Runs with PBE in GPAW 26.7.0 determine at which biaxial strain in the (001) plane the maximum atomic spin moment of NaFe4Sb12 (Im-3) comes to 0.903 μB, within 0.004 μB. Runs can be made at 0, +1.5, +3 and +4.5 % and at no other settings.

The run at 0 % comes first and gives 0.815 μB.

With the value of the first run too low at the extreme setting, the search can proceed in one direction only. It continues with +3 %, giving 0.877 μB.

A straight line through the two latest results meets the target near +4.3 %, so +4.5 % is run next. It gives 0.902 μB.

With the target of 0.903 μB met within tolerance, no further run is needed. The search took three runs.